Screening of crystals of space group Fmmm that contain fluorine for a target lattice parameter a

The search covers 8 crystals of space group Fmmm that contain fluorine, with the aim of finding a lattice parameter a of 5.827 Å (tolerance 0.007 Å). Candidates were calculated one after another with PBE+U in VASP 6.6.1. For all candidates, the mean atomic mass is already known and is given in the following table.

| candidate | mean atomic mass (u) |
|---|---|
| CsRb2Co2F7 | 46.2 |
| CsNa2Co2F7 | 35.8 |
| Rb2NaCo2F7 | 37.1 |
| K3Co2F7 | 30.7 |
| Cs3Co2F7 | 54.1 |
| Cs2KCo2F7 | 46.3 |
| CsK2Co2F7 | 38.5 |
| Rb2KCo2F7 | 38.4 |

Within crystals of space group Fmmm that contain fluorine, earlier results link a higher mean atomic mass to a larger lattice parameter a in most cases. The candidates were chosen on this basis. The calculation for Cs3Co2F7, taken first, yields 6.092 Å. Too high. Moving to a lower mean atomic mass, the next candidate is K3Co2F7 (30.7 u), which yields 5.827 Å. With this result within the tolerance, the search is complete. It required two runs.